Band gap of Sb2Se3 (single layer) as a function of biaxial strain in its plane

Task: find the biaxial strain in its plane at which Sb2Se3 (single layer) has a band gap of 0.80 eV (tolerance 0.01 eV). Method: PBE, in GPAW. Runs can be made only at -2, -1, 0, +1 and +2 %.

Starting at 0 %: 0.76 eV.

Below the target, with no direction known from a single run. Run 2, at -1 %: 0.80 eV.

That meets the target of 0.80 eV within the tolerance, so no further run is needed.